Matching a required mean nearest-neighbour distance within a set of crystals of two elements

Using r2SCAN+rVV10 in the unnamed plane-wave code, the mean nearest-neighbour distance is calculated for one candidate after another, in order to find which of 9 crystals of two elements reaches 2.813 Å within 0.040 Å. The following table gives the mean atomic mass of all candidates, as known beforehand.

| candidate | structure | mean atomic mass (u) |
|---|---|---|
| NiSi | Pmmn | 43 |
| ZrCu | Cmcm | 77 |
| InTe | P-6m2 | 121 |
| Cr2Al | I4/mmm | 44 |
| VTe2 | CdI2 type | 102 |
| BaO2 | I4/mmm | 56 |
| MgC2 | rutile | 16 |
| SiO2 | P6_222 | 20 |
| CaPd5 | P6/mmm | 95 |

Since earlier results for crystals of two elements show that a higher mean atomic mass mostly accompanies a larger mean nearest-neighbour distance, this relation serves as a guide in choosing among the candidates.

1. For Cr2Al, the first candidate, the calculation gives 2.438 Å.
2. As the value falls short of the target, the next candidate should have a higher mean atomic mass. This is ZrCu, at 77 u, which gives 2.629 Å.
3. A straight line through the last two results puts the target at a mean atomic mass of about 109 u. Of the crystals left, VTe2 comes nearest, with 102 u. It gives 2.713 Å.
4. Since the value is too low, a candidate with a higher mean atomic mass is chosen, namely InTe (121 u). The calculation gives 2.812 Å.

As this agrees with the target value of 2.813 Å within the tolerance, this crystal is the one sought.